## Tuning the lattice parameter a of Co4Si3Ge (R3) through the pressure

The question here is which pressure brings the lattice parameter a of Co4Si3Ge (R3) to 6.355 Å within 0.002 Å, and we address it with GFN1-xTB in tblite. Runs were possible at 0, 1.5, 3 and 4.5 GPa and at no other settings, which limits the question to these points.

The search opens with a run at 0 GPa, which gives 6.386 Å. The value so far was too high. Because pressure usually shortens the lattice parameters, the next run used 1.5 GPa, which gave 6.370 Å. Drawing a straight line through the last two results places the target near 2.9 GPa. The run at 3 GPa, the nearest possible setting, gives 6.355 Å. That is close enough to the target of 6.355 Å, and the search is complete after three runs.